**Matching a required shear modulus across crystals that contain phosphorus**

Among 11 crystals that contain phosphorus, the crystal with a shear modulus of 36.51 GPa, within 1.00 GPa, was searched for by calculating candidates individually with MACE-MPA-0 in MACE 0.3.16. For reference, the previously calculated volume per atom of each candidate is given in the table.

<table>
<tr><th>candidate</th><th>structure</th><th>volume per atom (Å³)</th></tr>
<tr><td>AlGa3In2As3P3</td><td>Cm</td><td>24.0</td></tr>
<tr><td>Ga6AsP5</td><td>C2</td><td>21.3</td></tr>
<tr><td>Al2Ga4P3N3</td><td>Cm</td><td>15.6</td></tr>
<tr><td>Al6SbAs3P2</td><td>Cm</td><td>23.3</td></tr>
<tr><td>Ga3Sb2P</td><td>I-4m2</td><td>26.5</td></tr>
<tr><td>Al3GaIn2P6</td><td>P31m</td><td>22.6</td></tr>
<tr><td>TaNb7P8</td><td>P2/m</td><td>16.3</td></tr>
<tr><td>NiAsP</td><td>Pca2_1</td><td>14.9</td></tr>
<tr><td>FeMoSbP</td><td>P3m1</td><td>15.6</td></tr>
<tr><td>Al6GaAs6P</td><td>R3m</td><td>23.0</td></tr>
<tr><td>GaIn4Sb4P</td><td>Cm</td><td>32.6</td></tr>
</table>

Among crystals that contain phosphorus, earlier results show that a larger volume per atom generally goes with a lower shear modulus. This trend guided the choice of candidates. For the first candidate, FeMoSbP, the calculation gave 56.50 GPa. To lower the value, a candidate with a larger volume per atom was selected. AlGa3In2As3P3, with 24.0 Å³, gave 33.07 GPa. Since the value was too low, Al3GaIn2P6 was calculated next, its volume per atom of 22.6 Å³ being smaller. The result was 38.56 GPa. A linear estimate based on the two latest results puts the target near a volume per atom of 23.1 Å³. The nearest remaining candidate is Al6GaAs6P, with 23.0 Å³, which yielded 36.45 GPa. This crystal thus satisfies the target of 36.51 GPa and concludes the search.